Candidate by candidate, PBE calculations in VASP test 10 crystals of two elements for a product of resistivity and mean free path within 0.30 ×10⁻¹⁶ Ω m² of 12.07 ×10⁻¹⁶ Ω m².

From earlier calculations, the volume per atom of each candidate is known. The values are as follows.

\begin{tabular}{lrr}
\hline
candidate & structure & volume per atom (Å³) \\
\hline
InRh & CsCl type & 16.971 \\
CoSi & CsCl type & 10.792 \\
CuRh & NiAs type & 13.276 \\
NiRu & P3m1 & 12.536 \\
FeS & P4/nmm & 15.458 \\
Mg3Sn & Cu3Au type & 22.600 \\
SnSb & I4mm & 31.070 \\
AgMo3 & Cu3Au type & 15.936 \\
TaAl & P4/mmm & 16.817 \\
NiIr & Pmmn & 12.832 \\
\hline
\end{tabular}

Earlier results for crystals of two elements show that those with a larger volume per atom mostly have a larger product of resistivity and mean free path as well. This trend guides the choice of candidates.

For FeS, the first candidate, the calculation returns 10.13 ×10⁻¹⁶ Ω m².

That is too low, so we pick a crystal with a larger volume per atom: InRh, with 16.971 Å³. It gives 12.22 ×10⁻¹⁶ Ω m².

This crystal fits the target, and the search finishes after two runs.